The aim was to find the biaxial strain in the (001) plane at which the volume per atom of Li6BrClO2 (P4/mmm) reached 11.839 Å³, within 0.030 Å³. Calculations with PBEsol in SIESTA 5.4.2 were used to answer this. Only the settings -2, -1, 0, +1 and +2 % were available for the runs.

At -2 %, the first run gave 11.661 Å³. Because stretching a crystal usually gives it more volume, a result that was too low indicated which side to search next. The workflow ran 0 % and obtained 11.982 Å³. A straight line through the last two runs reached the target at about -0.9 %. The nearest setting available was -1 %, which gave 11.821 Å³. This met the tolerance, and no further runs were needed. In total, three runs were made.